# Which of the crystals of space group R32 meets a shear modulus target

Aim: among 8 crystals of space group R32, find one with a shear modulus of 96.2 GPa, within 3.0 GPa. Candidates are calculated one by one with PBE in Quantum ESPRESSO. Formation energy of each candidate, from earlier calculations:

```
candidate  formation energy (eV/atom)
MgGeO3                         -2.051
GaInS3                         -0.495
ZrCdO3                         -2.406
CaHfS3                         -1.737
CaZrS3                         -1.728
AlGaO3                         -2.370
ZnSnO3                         -1.474
ScGaO3                         -2.600
```

For crystals of space group R32, formation energy and shear modulus have mostly moved in opposite directions in earlier results: a higher formation energy, a lower shear modulus. Candidates are picked accordingly.

Run 1: ZnSnO3. Result 49.9 GPa. A lower formation energy should raise the result. Candidate AlGaO3 (-2.370 eV/atom) gives 112.8 GPa. Straight-line estimate: formation energy -2.134 eV/atom. Next: MgGeO3, at -2.051 eV/atom. Result 95.5 GPa. The target was 96.2 GPa, and this crystal meets it. Search stopped after three runs.